## Screening of crystals of space group P4_2/mnm for a chosen volume per atom

We seek, among 10 crystals of space group P4_2/mnm, a crystal whose volume per atom equals 8.09 Å³ to within 0.70 Å³. Each candidate is computed in turn with PBEsol in VASP 6.6.1. The table below lists the known mean atomic mass of every candidate.

| candidate | mean atomic mass (u) |
|---|---|
| NiF2 | 32.2 |
| Li2MnF6 | 20.3 |
| CdO | 64.2 |
| SiO2 | 20.0 |
| Ge | 72.6 |
| Be | 9.0 |
| NbO2 | 41.6 |
| WS2 | 82.7 |
| Li2PtF6 | 35.9 |
| InP | 72.9 |

Guided by earlier results for crystals of space group P4_2/mnm, in which a higher mean atomic mass mostly accompanies a larger volume per atom, the search picks candidates accordingly.

For CdO, the first candidate, the calculated volume per atom is 17.03 Å³.

Next is Li2PtF6, whose mean atomic mass of 35.9 u is lower. Its result is 10.94 Å³.

The linear estimate for mean atomic mass is about 22.7 u. Of the remaining candidates, Li2MnF6 (20.3 u) is nearest and returns 10.19 Å³.

A lower mean atomic mass is needed, and Be (9.0 u) is calculated next, returning 7.96 Å³.

Since this agrees with the target of 8.09 Å³, the search ends with this crystal.